Task: among 15 crystals of space group P-31m, find one with a formation energy of -0.665 eV/atom, within 0.070 eV/atom. Each candidate is calculated in turn with rev-vdW-DF2 in Quantum ESPRESSO.

The mean atomic mass of each candidate is already known:

| candidate | mean atomic mass (u) |
|---|---|
| SnCl3 | 56.3 |
| AlGeTe3 | 96.5 |
| Hf2TiS6 | 66.4 |
| InSiTe3 | 105.1 |
| GeBiTe3 | 132.9 |
| TiPt2S6 | 70.0 |
| ZrHfCl6 | 60.3 |
| TiSn2S6 | 53.1 |
| HfCl3 | 71.2 |
| InGeTe3 | 114.0 |
| AlPbTe3 | 123.4 |
| TlGeTe3 | 132.0 |
| SiBiTe3 | 124.0 |
| GeSn2Se6 | 87.1 |
| ScSiTe3 | 91.2 |

Among crystals of space group P-31m, earlier results link mean atomic mass and formation energy. A higher mean atomic mass mostly means a higher formation energy. We pick candidates on that basis.

1. First candidate: GeBiTe3. Result: -0.151 eV/atom.
2. Too high. Next is InGeTe3, whose mean atomic mass is lower (114.0 u). The result is -0.162 eV/atom.
3. Above the target. The next candidate, ScSiTe3, has a lower mean atomic mass of 91.2 u. It gives -0.677 eV/atom.

So this is the crystal we wanted. It meets -0.665 eV/atom.